# Crystals that contain gallium: search for a given band gap

The question was which of 11 crystals that contain gallium has a band gap of 4.02 eV, within 0.10 eV. We calculated the band gap for one candidate at a time with HSE03 in the unnamed plane-wave code. All calculations started from structures that had been relaxed with PBE.

We used the known mean atomic mass of the candidates, listed here.

| candidate | mean atomic mass (u) |
|---|---|
| GaInN2 (R-3m) | 53.1 |
| Mn3GaP (Pm-3m) | 53.1 |
| YGa2N3 (P-3m1) | 45.1 |
| Al7Ga2InP10 (Pm) | 37.6 |
| Ga3As2P (Imm2) | 65.0 |
| Ga2SbAs (P-4m2) | 84.0 |
| ScAlGa6O12 (P1) | 34.1 |
| Ga4P3N (R3m) | 48.2 |
| AlGa3In3BN8 (Cm) | 44.0 |
| Al2GaIn2P5 (Pm) | 50.8 |
| InGaZnO4 (R3m) | 44.8 |

The choice followed earlier results for crystals that contain gallium, in which a higher mean atomic mass was mostly accompanied by a smaller band gap.

The first candidate was Ga3As2P, and its band gap came out as 1.30 eV. The result fell short of the target, so we went to ScAlGa6O12, whose mean atomic mass of 34.1 u is lower. It gave 4.00 eV. This crystal met 4.02 eV, which ended the search after two runs.